### Data on crystals that contain aluminium: selection by formation energy

A crystal with a formation energy of -2.782 eV/atom, to within 0.100 eV/atom, is to be found among 8 crystals that contain aluminium. Each candidate is calculated in turn with RPBE in VASP.

Earlier calculations provide the volume per atom of every candidate. The values are shown below.

| candidate | volume per atom (Å³) |
|---|---|
| Al2O3 (C2/m) | 9.85 |
| AlBSbP (P3m1) | 20.20 |
| LaLuAl2O6 (R32) | 10.92 |
| Ti2Al5W (P4/mmm) | 16.06 |
| Al2O3 (R-3) | 9.40 |
| Al2Mo (I4/mmm) | 15.71 |
| Al2Ni (P-3m1) | 14.18 |
| AlNiCu2 (F-43m) | 12.47 |

In the earlier results for crystals that contain aluminium, the formation energy was mostly higher for crystals whose volume per atom is larger. This trend guided the order in which candidates were examined.

For the first candidate, Al2Mo, a value of -0.097 eV/atom is found.

Since the value is too high, a candidate with a smaller volume per atom is chosen. Al2O3 (R-3) (9.40 Å³) gives -2.762 eV/atom.

The target -2.782 eV/atom is thereby met, so this crystal was taken as the one looked for.